## Searching crystals that contain selenium for a target maximum zone-centre phonon frequency without LO shift

I searched 16 crystals that contain selenium for a maximum zone-centre phonon frequency without LO shift of 235 cm⁻¹, allowing 9 cm⁻¹ either way, calculating one candidate at a time with rVV10 in the unnamed code. Each candidate's mean nearest-neighbour distance is known from earlier calculations and is given in the following table.

| candidate | structure | mean nearest-neighbour distance (Å) |
|---|---|---|
| Hg2SeS | R-3m | 2.85 |
| Sn3Te5Se | R3 | 3.00 |
| WMoTe2Se2 | P-6m2 | 2.67 |
| GeBiSb3Se7 | P3m1 | 2.88 |
| ZrSe2 | R-3m | 2.72 |
| ZrSe2 | R3m | 2.74 |
| Nb2PdSe2S4 | C2/m | 2.47 |
| GeBiSbSe4 | R3m | 2.86 |
| W4Te3Se3S2 | P3m1 | 2.60 |
| Bi4Te4SeS | P2/m | 3.09 |
| HfSnSe2S2 | P3m1 | 2.65 |
| SnPbTeSe | R3m | 3.13 |
| CdSnTeSe | R3m | 3.00 |
| Sb4Te4SeS | P2/m | 3.02 |
| ZnPbSe2 | P6_3mc | 2.61 |
| W4Te7Se | P3m1 | 2.74 |

Among crystals that contain selenium, the earlier calculations mostly pair a larger mean nearest-neighbour distance with a lower maximum zone-centre phonon frequency without LO shift. I applied this rule only to crystals that contain selenium when choosing the next candidate. For the first candidate, HfSnSe2S2, I obtained 306 cm⁻¹. To bring the value down, I turned to a crystal with a larger mean nearest-neighbour distance. That was Hg2SeS, at 2.85 Å, which gave 173 cm⁻¹. Too low. I picked WMoTe2Se2 next, with a smaller mean nearest-neighbour distance of 2.67 Å, and obtained 278 cm⁻¹. That is too high, so I moved to a crystal with a larger mean nearest-neighbour distance: ZrSe2 (R3m), at 2.74 Å. It gave 233 cm⁻¹. That is the crystal I was looking for: ZrSe2 (R3m), with 233 cm⁻¹, found in four runs.